Which of the crystals that contain tungsten has the band gap we want

The question is which of 8 crystals that contain tungsten reaches a band gap of 1.42 eV, give or take 0.01 eV. Each candidate gets its own HSE06@PBE calculation in GPAW. The atomic positions and cells were relaxed with rev-vdW-DF2 first. The table below gives the mean atomic mass for all candidates, known in advance.

| candidate | structure | mean atomic mass (u) |
|---|---|---|
| W3MoTe8 | Pmm2 | 139 |
| W2Mo2Te7Se | P3m1 | 128 |
| W2TeSe3 | P-3m1 | 122 |
| W2SeS3 | Cm | 90 |
| WMoSe4 | Pmma | 99 |
| W4SeS7 | P3m1 | 87 |
| WMo3Te2Se6 | P3m1 | 100 |
| WMoSe4 | P-3m1 | 99 |

Here's a helpful pattern: among crystals that contain tungsten, the mean atomic mass and the band gap tend to move in opposite directions. A higher mean atomic mass mostly means a smaller band gap. First up is WMoSe4 (Pmma): 1.34 eV. This is too low. A crystal with a lower mean atomic mass is next. This is W2SeS3, with a mean atomic mass of 90 u. It gives 1.42 eV. This one meets the target of 1.42 eV within the tolerance, which makes it the crystal we were after.